At what biaxial strain in the (010) plane does the volume per atom of Ga2O3 (C2/m) reach 10.88 Å³, within 0.02 Å³? We answer this with GFN1-xTB calculations in tblite 0.8.0. Calculations can only be run at the following settings: -3, -2, -1 and 0 %.

The run at 0 % comes out at 11.18 Å³.

So far the result is too high, and stretching a crystal usually gives it more volume. That points to -1 %, which gives 11.03 Å³.

From the last two runs, a linear estimate gives roughly -2.0 %. The run at -2 %, the closest available, yields 10.88 Å³.

Close enough to 10.88 Å³, so the search is complete.